## Screening crystals that contain tantalum for a target density of states near the Fermi level

The question is which of 12 crystals that contain tantalum has a density of states near the Fermi level of 0.672 states/eV per atom, to within 0.030 states/eV per atom. Candidates are calculated one after the other with PBE in SIESTA. The table below lists the candidates together with their mean atomic mass, which is already known.

| candidate | structure | mean atomic mass (u) |
|---|---|---|
| TaNbSe3 | P2_1/m | 102.2 |
| Ba2TaFeO6 | P4/mmm | 60.7 |
| Ta3Sn | Cu3Au type | 165.4 |
| TaMoN2 | R-3m | 76.2 |
| Zr3Ta3Ga4 | Amm2 | 109.5 |
| Ta3B2 | P4/mbm | 112.9 |
| TiTa2 | P-3m1 | 136.6 |
| Ta2Co | I4/mcm | 140.3 |
| TaSi | Cmmm | 104.5 |
| SrTaRu2Si2 | P4mm | 87.8 |
| Ta2PtWSi4 | Pm | 106.6 |
| TaC | P6_3/mmc | 96.5 |

Earlier work on crystals that contain tantalum links the mean atomic mass to the density of states near the Fermi level. Where the mean atomic mass is higher, the density of states near the Fermi level is mostly higher as well. This guides the selection. The first candidate is TiTa2. Its density of states near the Fermi level comes out as 1.648 states/eV per atom. This result is too high. A crystal with a lower mean atomic mass is taken next. This is TaMoN2, with a mean atomic mass of 76.2 u, and it gives 0.665 states/eV per atom. It meets the target of 0.672 states/eV per atom within the tolerance. The search ends after two runs.